Here the biaxial strain in the (110) plane is varied until the minimum direct gap of LiCl (rock salt) lies within 0.02 eV of 6.87 eV. Every run uses r2SCAN and the program GPAW 26.7.0. The calculations can be carried out only at the following settings: -3, -1.5, 0, +1.5 and +3 %.

We begin at 0 % and obtain 7.28 eV. The value is above the target. One run alone does not show the direction to move in, so we try -1.5 % next and obtain 7.32 eV. This was a step in the wrong direction. A run at +1.5 %, on the other side, returns 7.07 eV. From a linear estimate, about +3.9 % should hit the target. The closest available setting is +3 %, and its result is 6.87 eV. We are within the tolerance, so the search is complete.